## V2NiO6 (single layer): matching a target effective hole mass by varying the biaxial strain in its plane

We searched for the biaxial strain in its plane that gave V2NiO6 (single layer) an effective hole mass of 2.437 mₑ, within 0.020 mₑ. The calculations used PBEsol in Quantum ESPRESSO 7.5. The available settings were 0, +0.5, +1 and +1.5 %. No others could be used.

First we tried +0.5 %. That gave 2.556 mₑ. This was too high. With one run only, the direction was unknown. A run at +1.5 % gave 2.349 mₑ. We drew a straight line through the last two results. It hit the target near +1.07 %. We ran the closest setting, +1 %, and got 2.432 mₑ. This was within the tolerance. The search stopped.